## A wanted in-plane stress for PdSe (P4_2/m): finding the right biaxial strain in the (001) plane

For PdSe (P4_2/m), an in-plane stress of 1.9 GPa is wanted, with a tolerance of 0.4 GPa. The biaxial strain in the (001) plane is changed from run to run, and the in-plane stress is calculated each time with PET-OMAD-S in UPET. The choice of settings is limited, since a run can be set up only at -3, -1.5, +1.5 and +3 %.

A value of −4.2 GPa is found in the first run, which is made at −3 %. The result obtained so far is too low. This can be corrected by using the fact that more stretching needs more tensile stress. On that basis +1.5 % is chosen, giving 1.8 GPa. The target is therefore met within the tolerance, and the search ends here after two runs.